# Setting the share of Mg replaced by Zn to reach a target refractive index in Mg2GeO4 (spinel)

Using GAM in VASP 6.6.1, we searched for the share of Mg replaced by Zn at which Mg2GeO4 (spinel) has a refractive index of 1.98, within 0.01. Structural relaxation had been done with PBEsol before these calculations. Only 0, 25, 50, 75 and 100 % are available as settings for the runs.

Starting at 50 %, we obtain 1.92. The value is too low, and one run does not show which way to go. A run at 0 % gives 1.80. The linear estimate is 75 %. The nearest setting we can use is 75 %. It gives 1.98. This is within the tolerance, and the search ends.